Finding a wanted band gap among crystals of three elements

The search covers 10 crystals of three elements for a band gap of 2.86 eV, within 0.10 eV. Each candidate is run separately with LAK in VASP. From earlier calculations, the candidates have the following formation energies:

| candidate | structure | formation energy (eV/atom) |
|---|---|---|
| Ga2CdSe4 | I-4 | -0.780 |
| Y6Al2N | Fm-3m | -0.607 |
| LaTaO4 | Cmmm | -3.391 |
| GaIn3N4 | P-4m2 | -0.273 |
| Al2CuIr | P4/mmm | -0.647 |
| ScInO3 | R3m | -2.872 |
| TiAl3N4 | P-43m | -1.371 |
| Hf3Ti2N5 | I4/mmm | -1.816 |
| CsPbBr3 | cubic perovskite | -1.662 |
| Zr3CN | R3c | -1.090 |

For crystals of three elements, earlier results suggest that the band gap is mostly smaller where the formation energy is higher, so the choice follows the formation energy.

Starting with Zr3CN, the calculated band gap is 0.00 eV. To go up, the next choice is LaTaO4, whose formation energy of -3.391 eV/atom is lower. It gives 2.89 eV. LaTaO4 meets the target with 2.89 eV, after two runs.